This record covers a search among 11 crystals that contain hydrogen for a volume per atom of 17.52 Å³ within 0.70 Å³. The volume per atom of each candidate was calculated individually, using PBE in VASP. The mean atomic mass was known for each candidate in advance:

| candidate | structure | mean atomic mass (u) |
|---|---|---|
| MgH | P4/mmm | 12.7 |
| Na3GeBH2 | P-62m | 22.1 |
| CuH3 | P4/mmm | 16.6 |
| AlHF2 | P-3m1 | 16.5 |
| In3H | Cu3Au type | 86.4 |
| MnH4 | Im-3m | 11.8 |
| SnH | CsCl type | 59.9 |
| Sr2NbH4 | Fmmm | 38.9 |
| LiH5 | Cmmm | 2.0 |
| WH3Cl4 | R3m | 41.1 |
| Be3H2 | Fmmm | 5.8 |

Among crystals that contain hydrogen, earlier data showed mean atomic mass and volume per atom mostly rising together: a higher mean atomic mass usually meant a larger volume per atom. Candidates were picked accordingly.

The first candidate was WH3Cl4, with a volume per atom of 24.48 Å³. With the result too high, the search moved to a lower mean atomic mass: CuH3 (16.6 u), which gave 5.32 Å³. Drawing a straight line through the last two points gave a mean atomic mass of about 32.2 u. Sr2NbH4, with 38.9 u, was nearest among those left and yielded 17.71 Å³. The result met the target of 17.52 Å³ within the tolerance, so this was the crystal being sought.